## Tuning the mean nearest-neighbour distance of As4TeSeS4 (Imm2) by strain along [100] under uniaxial stress

Looking for the strain along [100] under uniaxial stress that gives As4TeSeS4 (Imm2) a mean nearest-neighbour distance of 2.3361 Å (within 0.0006 Å). Using PET-MAD-S 1.6+D3(BJ) in UPET 0.3.1. We can compute at -3, -1.5, 0, +1.5 and +3 % and at no other settings.

Run 1, at 0 %, gives 2.3376 Å. The result is too high. From physics, stretching a crystal usually moves its atoms apart. So the search goes to -1.5 %. It gives 2.3347 Å. The search ends here. The results for -1.5 % and 0 % bracket 2.3361 Å, but both miss the tolerance. -1.5 % comes closest with 2.3347 Å. A line through the two results hits 2.3361 Å near -0.8 %.